Using PBE in GPAW 26.7.0, I looked for the biaxial strain in the (001) plane at which the minimum optical phonon frequency of Si (Ia-3) equals 149.72 cm⁻¹ to within 0.40 cm⁻¹. Only the following settings could be computed: -2, -1, +1 and +2 %.

My first run, at +1 %, gives 153.90 cm⁻¹. Too high, but a single run does not show which way the value moves. A second run at -1 % gives 149.91 cm⁻¹. So -1 % does it, giving 149.91 cm⁻¹. The search needed two runs.